# Finding the share of La replaced by Y that gives LaH2F (P6/mmm) a prescribed band gap

At what share of La replaced by Y does the band gap of LaH2F (P6/mmm) come to 2.128 eV? A result within 0.060 eV is accepted, and each run is made with PBEsol in VASP. Calculations can be carried out at the following settings only: 0, 33.3, 66.7 and 100 %.

The search is begun at 0 %, where 2.320 eV is found.

The first run is made at an extreme setting and yields a value that is too high. The remaining settings all lie on one side of it, so 33.3 % is chosen next. The result is 2.109 eV. Since this lies within the tolerance, no further run is needed.